Task: find the biaxial strain in the (0001) plane at which the density of TiTa2NbN4 (P3m1) reaches 10.955 g/cm³, within 0.010 g/cm³. We answer this with PET-OMat-S calculations in UPET. You can run the calculation at -0.5, 0, +0.5 and +1 %, but at no other setting.

The first run is at +1 %. It gives 10.875 g/cm³. With 0 % we get 11.026 g/cm³. We chose this setting because the last value was too low and stretching a crystal usually lowers its density. A linear estimate from the last two runs gives about +0.47 %. The nearest setting available is +0.5 %. There we get 10.950 g/cm³. The result is within the tolerance. The search is done.